Target: a minimum direct gap of 2.166 eV for BaS (rock salt), to within 0.010 eV. Variable: pressure. Calculations: PBE, VASP 6.6.1. Calculations are available only at 0, 2, 4 and 6 GPa.

The first run, at 0 GPa, gives 2.349 eV. Run 1 was placed at a boundary setting and returned a value above the target. All remaining candidates lie on one side of it. The next run, at 2 GPa, returned 2.257 eV. A straight line through the last two runs reaches the target at about 4.0 GPa. The nearest available setting is 4 GPa, which gives 2.167 eV. This is within the tolerance of the target, and the search ends.

Complete list of runs, in order of execution:

| pressure (GPa) | minimum direct gap (eV) |
|---|---|
| 0 | 2.349 |
| 2 | 2.257 |
| 4 | 2.167 |